Searching films that contain carbon for a target work function

The question is which of 12 films that contain carbon has a work function of 5.34 eV, to within 0.07 eV. We answer it with PBEsol calculations in VASP, one candidate at a time. Earlier calculations report the mean nearest-neighbour distance of all candidates, and the table below summarises these values.

```json
[
  {"candidate": "Sr2AuC(001)", "crystal structure": "Cmcm", "film": "7.5 Å", "mean nearest-neighbour distance (Å)": 2.672},
  {"candidate": "Sc2CO(10-10)", "crystal structure": "R-3m", "film": "3.7 Å", "mean nearest-neighbour distance (Å)": 2.078},
  {"candidate": "TaNb2CN2(001)", "crystal structure": "Immm", "film": "9.4 Å", "mean nearest-neighbour distance (Å)": 2.122},
  {"candidate": "TaVC2(110)", "crystal structure": "P4/mmm", "film": "4.3 Å", "mean nearest-neighbour distance (Å)": 2.058},
  {"candidate": "Ta3CN2(010)", "crystal structure": "Ama2", "film": "9.0 Å", "mean nearest-neighbour distance (Å)": 2.037},
  {"candidate": "TiNb3C4(110)", "crystal structure": "–", "film": "13 Å, Ti at the surface", "mean nearest-neighbour distance (Å)": 2.142},
  {"candidate": "Si2C3(001)", "crystal structure": "C2/m", "film": "8.4 Å", "mean nearest-neighbour distance (Å)": 1.647},
  {"candidate": "TiMoC(100)", "crystal structure": "I-4m2", "film": "8.5 Å", "mean nearest-neighbour distance (Å)": 2.033},
  {"candidate": "Si13Sn2C5(11-20)", "crystal structure": "–", "film": "8 Å, Sn at the surface", "mean nearest-neighbour distance (Å)": 2.021},
  {"candidate": "TiNbC2(110)", "crystal structure": "P4/mmm", "film": "6.6 Å", "mean nearest-neighbour distance (Å)": 2.132},
  {"candidate": "Hf2NbC3(001)", "crystal structure": "I4/mmm", "film": "6.8 Å", "mean nearest-neighbour distance (Å)": 2.219},
  {"candidate": "Lu2Y4C3(10-11)", "crystal structure": "–", "film": "9 Å, Lu at the surface", "mean nearest-neighbour distance (Å)": 2.355}
]
```

The choice follows a trend from earlier results for films that contain carbon: those with a larger mean nearest-neighbour distance mostly show a smaller work function.

Starting with TiNbC2(110), we find a work function of 3.77 eV.

To bring the value up, we select Si2C3(001), whose mean nearest-neighbour distance of 1.647 Å is smaller, and obtain 5.36 eV.

The result identifies this crystal as the one sought.